Problem: among 12 crystals that contain boron, find one with an effective hole mass within 0.04 mₑ of 0.48 mₑ. Method: r2SCAN, in GPAW 26.7.0, calculating one candidate after another. The structures were not relaxed with the same method: that step was done earlier with PBEsol.

We start from known values. The band gap of each candidate has been calculated before, and the table shows the results.

| candidate | structure | band gap (eV) |
|---|---|---|
| AlIn2B3As6 | Cm | 0.31 |
| BPS4 | I-4 | 2.60 |
| GaInBP3 | P3m1 | 0.41 |
| AlB3P2N2 | P3m1 | 0.95 |
| Al2B2AsP3 | Amm2 | 0.73 |
| InBN2 | P3m1 | 1.09 |
| YGa4BN6 | P3m1 | 1.96 |
| BPSe4 | I-4 | 1.25 |
| AlGa2In2BAs6 | Cm | 0.63 |
| B6Sb | R-3m | 2.29 |
| LuBO3 | R-3c | 5.80 |
| B12SbP | R3m | 2.80 |

Among crystals that contain boron, a larger band gap mostly goes with a larger effective hole mass, according to earlier results. This helps us choose the next candidate.

Our first choice is AlGa2In2BAs6, which gives 0.12 mₑ.

Too low. We therefore choose B6Sb, whose band gap is larger (2.29 eV), and find 0.49 mₑ.

The result fits the target of 0.48 mₑ, so this is the crystal we wanted. In all, the search took two runs.